The question was at which biaxial strain in the (001) plane CaO (rock salt) would have a band gap of 4.05 eV, to within 0.01 eV. Calculations with r2SCAN+D3(BJ)-ATM in the unnamed plane-wave code were used to answer it. Runs were possible only at the settings 0, +1, +2 and +3 %, so the calculations were limited to these values.

The search began at 0 %, with a result of 4.20 eV. With the first result too high at the outermost setting, only one direction was left to search. I then ran +1 %, and it gave 4.14 eV.

Since the last step moved toward the target without reaching it, the next run was made further on, at +3 %, and gave 4.04 eV. This met the target of 4.05 eV within the tolerance, so the search was complete.